**Which of the crystals of space group Pm that contain phosphorus has the wanted Young's modulus**

The task is to find which of 14 crystals of space group Pm that contain phosphorus has a Young's modulus of 87.09 GPa, within 5.00 GPa. We calculate the Young's modulus for one candidate at a time with PBEsol in VASP 6.6.1. For each candidate, the formation energy is known from previous calculations:

```
candidate      formation energy (eV/atom)
In4AsP3                            -0.190
In3SbAsP                           -0.128
Al4AsP3                            -0.536
Ga4AsP3                            -0.367
Al3BAs2P2                          -0.288
Al4Ga2Sb3As2P                      -0.215
Ga2Sb2As3P                         -0.065
AlInAsP                            -0.336
AlGa2BP2N2                         -0.413
Li6AsPO8                           -2.236
Ga4Sb2AsP                          -0.204
Al6As5P                            -0.454
Al4PN3                             -1.055
Al2In2SbP3                         -0.218
```

We can use a trend from earlier results here. For crystals of space group Pm that contain phosphorus, those with a higher formation energy mostly have a lower Young's modulus.

The first candidate is Al2In2SbP3, and its Young's modulus comes out as 80.83 GPa. Too low. We pick AlInAsP, whose formation energy is lower at -0.336 eV/atom, and obtain 89.94 GPa. This is the one we were looking for, found after two runs.